The aim was to find the pressure for which the lattice parameter c of BaSrCoNiO5 (Pmmm) equals 5.5162 Å within 0.0050 Å. All runs used PBE in VASP. Calculations are available only at the following settings: 0, 2, 4, 6 and 8 GPa.

We began at 0 GPa, which yields 5.5947 Å.

It is known that pressure usually shortens the lattice parameters. As the value so far was too high, the search moved to 2 GPa, where the result was 5.5651 Å.

From a linear estimate based on the last two runs, the target should be reached near 5.3 GPa. The run at 6 GPa, the nearest available setting, gives 5.5134 Å.

The tolerance is thus satisfied, and the search terminates after three runs.